Goal: find, among 13 crystals that contain lithium, a crystal whose maximum zone-centre phonon frequency without LO shift is 563.54 cm⁻¹ give or take 20.00 cm⁻¹. Method: PBE+D3(BJ), code: Quantum ESPRESSO 7.5, one crystal per run. The table below lists the mean atomic mass of each candidate, which is already known.

```
candidate     structure  mean atomic mass (u)
Li3Bi             Fm-3m                  57.4
LiAsO2             P4mm                  28.5
LiPO3               R3m                  17.2
LiSe2ClO2          Imm2                  38.7
LiAlSe2            R-3m                  48.0
LiAlO2             R-3m                  16.5
LiGaNCl             R3m                  31.5
Li2S       antifluorite                  15.3
LiAlBr4            Cmmm                  58.9
LiAsO3              R3m                  26.0
LiHg          CsCl type                 103.8
Li2MgO2           P-3m1                  14.0
LiBiBr4            R-3m                  89.3
```

Among crystals that contain lithium, a higher mean atomic mass mostly goes with a lower maximum zone-centre phonon frequency without LO shift, according to earlier results. This tells us where to look first.

1. The first candidate is LiAlSe2. Its maximum zone-centre phonon frequency without LO shift comes out as 413.53 cm⁻¹.
2. That is too low, so next we take a crystal with a lower mean atomic mass: LiGaNCl, whose mean atomic mass is 31.5 u. It gives 560.24 cm⁻¹.

The result lies within the tolerance, so this crystal is the one we wanted.